We look for an electron affinity of 4.24 eV, within 0.07 eV, among 13 films that contain aluminium. Each candidate gets its own WC calculation in SIESTA. Structure relaxation was done separately, with PBEsol. Below are the candidates with their band gap, taken from earlier calculations.

| candidate | crystal structure | film | band gap (eV) |
|---|---|---|---|
| AlGa2P2N(11-20) | P3m1 | 5.5 Å | 0.5 |
| Al2SbP(11-20) | P3m1 | 8.2 Å | 1.2 |
| Sc3Al2N5(010) | Immm | 6.6 Å | 0.8 |
| Y2ScAlO6(11-20) | P-6m2 | 3.5 Å | 3.8 |
| Al2TeC(11-20) | R3m | 7.2 Å | 0.8 |
| Al5As3P2(100) | I-4m2 | 7.9 Å | 1.1 |
| AlGaSbAs(11-20) | P3m1 | 6.3 Å | 0.5 |
| Al4GaAs2P3(11-20) | R3m | 5.9 Å | 0.3 |
| AlInO3(100) | C2/m | 6.3 Å | 2.6 |
| Al5GaN6(10-10) | P31m | 14.1 Å | 3.0 |
| Al4C3(11-20) | R-3m | 6.7 Å | 1.4 |
| AlB2N3(100) | I-4m2 | 6.8 Å | 1.4 |
| Ga3AlAs4(11-20) | P3m1 | 4.0 Å | 1.9 |

We rely on a trend seen in films that contain aluminium. There, the electron affinity is mostly smaller when the band gap is larger. The trend applies only to films that contain aluminium. We start with Al4GaAs2P3(11-20), which gives 5.07 eV. Since the result is too high, the next choice is Al4C3(11-20), with a larger band gap of 1.4 eV. The calculation gives 3.31 eV. Below target. We move to a smaller band gap and calculate AlGa2P2N(11-20), at 0.5 eV. This gives 4.68 eV. This is too high. The next candidate should have a larger band gap. Al5As3P2(100), at 1.1 eV, gives 4.25 eV. This is within the tolerance. The search is complete.